Using PBE in the unnamed plane-wave code, we will search for the biaxial strain in the (010) plane at which the in-plane stress of SnO2 (C222_1) comes to 0.221 GPa, allowing a deviation of 0.020 GPa. You cannot pick any value you like here. Runs are possible at -1.5, -0.75, +0.75 and +1.5 %, and at no other settings.

At −0.75 %, the first run comes out at −0.149 GPa. So far the value is too low. Since more stretching needs more tensile stress, the next setting should lie on the side this points to, so we try +0.75 %. It gives 0.088 GPa. Using a straight line through the two latest results, the estimate is about +1.59 %. The closest setting we can use is +1.5 %, and it yields 0.228 GPa. Here the result matches the target of 0.221 GPa within the tolerance, and the search ends.